## Finding the pressure at which GaAl3N4 (Pm-3m) reaches a given maximum zone-centre phonon frequency without LO shift

For GaAl3N4 (Pm-3m), a maximum zone-centre phonon frequency without LO shift of 699.54 cm⁻¹ is wanted, with a tolerance of 3.00 cm⁻¹. The pressure is changed from run to run, and the maximum zone-centre phonon frequency without LO shift is calculated each time with PET-OMat-S in UPET. Calculations can be run only at the following settings: 0, 3, 6, 9 and 12 GPa.

To begin with, a calculation is made at 12 GPa. It gives 707.38 cm⁻¹. A value that is too high was found at the first setting, which lies at the edge of the available range. All remaining candidates are on one side of it. 6 GPa is therefore chosen, and the result is 680.04 cm⁻¹. If a straight line is drawn through the last two results, the target is reached at about 10.3 GPa. The run is made at the nearest available setting, 9 GPa, and gives 693.46 cm⁻¹. The target of 699.54 cm⁻¹ lies between the results for the neighbouring settings 9 GPa and 12 GPa, but neither result is within the tolerance. No setting meets the target. The closest is 9 GPa, with 693.46 cm⁻¹. A straight line between the two results reaches the target at about 10.3 GPa.

For reference, every run made so far is given below, in order.

| pressure (GPa) | max. phonon at Γ, no LO shift (cm⁻¹) |
|---|---|
| 12 | 707.38 |
| 6 | 680.04 |
| 9 | 693.46 |